Search over strain along [001] under uniaxial stress for BaS (rock salt). Goal: minimum direct gap 2.338 eV ± 0.002 eV. Each run uses PBE+D3 in PySCF. The calculations use structures relaxed earlier with PBEsol. Runs are available only at -2, -1, 0, +1 and +2 %.

Run 1 at 0 % yields 2.330 eV. Since the value is too low and a single run gives no direction, the next run is at +1 %. Result: 2.334 eV. A straight line through the last two runs reaches the target at about +2.0 %. The nearest available setting, +2 %, gives 2.339 eV. The target is 2.338 eV, and this result is within tolerance. The search ends after three runs.